## Candidates among crystals of space group P3m1 for a chosen formation energy

Among 12 crystals of space group P3m1, one with a formation energy of -0.62 eV/atom (tolerance 0.05 eV/atom) is sought. The formation energy is calculated candidate by candidate using PBE in Quantum ESPRESSO 7.5.

Previously calculated values of the mean nearest-neighbour distance are as follows for each candidate.

```
candidate,mean nearest-neighbour distance (Å)
Si2GeSn,2.48
Al2SbAs,2.54
Cu2AgRu,2.61
Mg4MnS5,2.45
AgSbSe2,2.64
Al2Ga2PN3,2.00
ScGa2B3N6,1.70
ZnHgSnTe3,2.82
ZnCdTe2,2.73
Ti2CrCN2,2.08
Ga8P3N5,2.07
Zn2CdHg3S6,2.47
```

For crystals of space group P3m1, previous results suggest that the formation energy is mostly higher when the mean nearest-neighbour distance is larger, and the candidates are chosen with this in mind. First, Si2GeSn is calculated: 0.14 eV/atom. The result exceeds the target, so a crystal with a smaller mean nearest-neighbour distance is needed. Al2Ga2PN3, with 2.00 Å, gives -0.63 eV/atom. With this result the crystal sought has been found, and the search ends.